The task is to pick out, from 8 crystals of three elements, one with a band gap of 3.789 eV within 0.200 eV. The candidates are calculated singly with PBE0-1/3 in the unnamed code.

From previous calculations we know the volume per atom for every candidate. Here they are:

| candidate | volume per atom (Å³) |
|---|---|
| Al5Sb3P2 (R3m) | 25.4 |
| CuInS2 (I-42d) | 21.4 |
| In5Sb3P2 (R3m) | 30.7 |
| Lu2Si2O7 (C2/m) | 12.5 |
| Mg2NiO3 (Immm) | 9.1 |
| Cu2SiS3 (Cmc2_1) | 17.8 |
| InCuSe2 (I-42d) | 24.7 |
| Ga5Sb3P2 (R3m) | 25.1 |

Previous calculations on crystals of three elements show a pattern: where the volume per atom is larger, the band gap is mostly smaller. This steers our choice.

First up is InCuSe2, with a band gap of 2.147 eV. That is too low, so we moved to a crystal with a smaller volume per atom: CuInS2, at 21.4 Å³. It gives 2.699 eV. The straight line through the last two results reaches the target at a volume per atom of about 14.9 Å³, so Lu2Si2O7, with 12.5 Å³, is next. It comes out at 8.112 eV. A linear estimate from the last two results points to a volume per atom near 19.6 Å³. The nearest remaining candidate is Cu2SiS3 (17.8 Å³), which gives 3.901 eV. With that, we have found the crystal we wanted, and no further candidates need checking.